Among 10 crystals that contain indium, a crystal is sought whose effective electron mass lies within 0.009 mₑ of 0.231 mₑ. The effective electron mass is obtained candidate by candidate from PBE calculations in GPAW. The structures used here were relaxed beforehand with r2SCAN. For each candidate, the minimum direct gap has been determined in earlier calculations. These values are as follows.

```
candidate,structure,minimum direct gap (eV)
InCl,rock salt,1.5
InAgO2,R-3m,1.0
Ba2YInSe5,Cmc2_1,1.2
Sc3Zn2InO8,R-3m,3.0
In7As2P5,C2,0.3
Zn2Ga3InO8,R-3m,2.1
InBr,Cmcm,1.3
In2Se3,Pnma,0.9
AlIn2AsP2,P3m1,0.7
ZnInSiN3,Cc,1.9
```

For crystals that contain indium, a larger minimum direct gap has mostly been accompanied by a larger effective electron mass in earlier results. This relation is used to direct the search.

The search started from In2Se3, for which the calculated effective electron mass is 0.155 mₑ.

As the value is too low, the search moved to a larger minimum direct gap, taking InCl (1.5 eV). The outcome was 0.303 mₑ.

From a linear estimate through the last two points, a minimum direct gap of about 1.2 eV is expected to meet the target. Ba2YInSe5, with 1.2 eV, lies closest, and it gave 0.218 mₑ.

A straight line through the last two results places the target at a minimum direct gap of about 1.2 eV. Of the remaining candidates, InBr comes nearest, at 1.3 eV, and it gave 0.226 mₑ.

The result matches the target of 0.231 mₑ, so this is the crystal that was looked for.